# Finding a crystal with a target mean nearest-neighbour distance among crystals that contain barium

The task is to pick out, from 16 crystals that contain barium, one that has a mean nearest-neighbour distance of 3.327 Å within 0.060 Å. We calculate the mean nearest-neighbour distance for a single candidate at a time with PBEsol, run in the unnamed code. The table below gives the mean atomic mass of each candidate, a value we already know before the search begins.

```
candidate               mean atomic mass (u)
BaCa3 (Fm-3m)                           64.4
Ba4Zr3SnO12 (P4/mmm)                    56.7
BaSrFeBiO6 (F-43m)                      58.6
Ba3ZrTi2O9 (Amm2)                       49.5
BaIn4 (I4/mmm)                         119.3
BaAlSiH (P3m1)                          48.4
BaSrTe2 (R-3m)                         120.0
Ba4Co2Cu4Se3SO4 (Amm2)                  69.7
BaTiSO2 (P4/mmm)                        49.9
Ba2CaHf3O9 (Cmmm)                       66.3
BaMnF6 (R-3m)                           38.3
BaSrBiCl (P4/mmm)                      117.3
BaScBO3F2 (P-62c)                       34.9
BaCaTi2O6 (R3m)                         36.9
Ba2RuPbO6 (P4/mmm)                      67.9
BaVS3 (P6_3/mmc)                        56.9
```

We can let earlier results guide the search. Among crystals that contain barium, those with a higher mean atomic mass have mostly also shown a larger mean nearest-neighbour distance.

The first candidate is BaSrFeBiO6, and the calculation gives a mean nearest-neighbour distance of 2.108 Å. To bring the value up toward the target, we pick a crystal with a higher mean atomic mass, namely BaSrBiCl with 117.3 u. It yields 3.300 Å. That is close enough to 3.327 Å, which makes this crystal the one we wanted. We needed two runs to find it.